### A search among crystals of four elements for a target band gap

The aim is to identify which of 12 crystals of four elements has a band gap of 3.36 eV, to within 0.10 eV. The band gap is calculated with RPBE in GPAW 26.7.0, one candidate at a time. The calculations were performed on crystal structures that had first been relaxed with PBEsol. The table below gives the mean atomic mass of the candidates, known before the search begins.

| candidate | structure | mean atomic mass (u) |
|---|---|---|
| Cu4SeSO2 | P2_1 | 49.7 |
| FeNiPdPt | Pmmm | 104.0 |
| NaLuHf2O6 | Pmm2 | 65.1 |
| ScTaFeRu | P4mm | 95.7 |
| ZrHfSi2O8 | C222 | 37.8 |
| Sr2HfSnO6 | P4/mmm | 56.8 |
| Sc2AlGaO6 | P-6m2 | 28.3 |
| NaLaSn2O6 | I-42m | 49.5 |
| Al3Ga5As4P4 | Cm | 53.3 |
| BaTi2SnO6 | Fm-3m | 44.8 |
| Co2NiSn2S2 | C2/m | 68.3 |
| NiPdSiGe | Pm | 66.5 |

For crystals of four elements, previous results suggest that the mean atomic mass and the band gap tend to move in opposite directions: those with a higher mean atomic mass mostly have a smaller band gap. This serves as a guide in the present search.

1. The calculation for Co2NiSn2S2, taken first, gives 0.00 eV.
2. To raise the result, a candidate with a lower mean atomic mass is selected, namely Sc2AlGaO6 (28.3 u). It yields 3.34 eV.

This crystal is therefore the one that was sought, and the search ends after two runs.